**Which of the crystals that contain palladium has the wanted linear thermal expansion coefficient at 300 K**

Which of 9 crystals that contain palladium has a linear thermal expansion coefficient at 300 K of 20.6 ×10⁻⁶/K, within 0.3 ×10⁻⁶/K? The linear thermal expansion coefficient at 300 K is calculated for one candidate at a time. The calculations use PBEsol in VASP.

The bulk modulus of every candidate is known from earlier calculations. Here they are.

```
candidate             bulk modulus (GPa)
SrPd (Cmcm)                           44
ScInPd2 (Heusler)                    137
MgPdF6 (R-3)                          35
PdO (P4_2/mmc)                       184
TiPdSi (Pnma)                        182
TaPdSi (Pnma)                        224
GaPd (P2_13)                         157
PdRh (P4/mmm)                        248
YPdBi (half-Heusler)                  88
```

For crystals that contain palladium, earlier results link two properties. When the bulk modulus is higher, the linear thermal expansion coefficient at 300 K is mostly smaller. The search follows this trend.

1. First comes GaPd. Its result is 13.0 ×10⁻⁶/K.
2. That is too low. So the next crystal should have a lower bulk modulus. The choice is MgPdF6, with a bulk modulus of 35 GPa. It gives 20.7 ×10⁻⁶/K.

The search ends here. This crystal is the one sought.